### Matching a required mean nearest-neighbour distance of In2Au (antifluorite) through the biaxial strain in the (111) plane

For In2Au (antifluorite), the biaxial strain in the (111) plane was varied to bring the mean nearest-neighbour distance to 2.809 Å, within 0.001 Å. Each run was a PBEsol calculation in the unnamed plane-wave code. Because runs were possible at 0, +1, +2 and +3 % only, the search was restricted to this set of settings.

The search began at 0 %, with a result of 2.834 Å. With the first result too high at the outermost setting, only one direction was left to search. I then ran +2 %, and it gave 2.817 Å. A straight line through the last two runs reached the target at about +2.9 %. The nearest available setting was +3 %, which gave 2.809 Å. As this was close enough to 2.809 Å, the search was finished.